**Finding the strain along [110] under uniaxial stress at which TiN (rock salt) reaches a set density**

For TiN (rock salt), find the strain along [110] under uniaxial stress at which the density comes to 5.361 g/cm³ within 0.007 g/cm³. Each run is a calculation with PBE in CP2K 2026.2. At settings other than -3.6, -2.4, -1.2 and 0 %, no runs are possible.

Run one is made at 0 % and gives 5.346 g/cm³. The value so far is too low. Since stretching a crystal usually lowers its density, the next setting is −1.2 %, which gives 5.380 g/cm³. The target of 5.361 g/cm³ lies between the results for −1.2 % and 0 %, which are neighbouring settings, but neither result is within the tolerance. The closest is 0 %, with 5.346 g/cm³. A straight line between the two results reaches the target at about −0.5 %.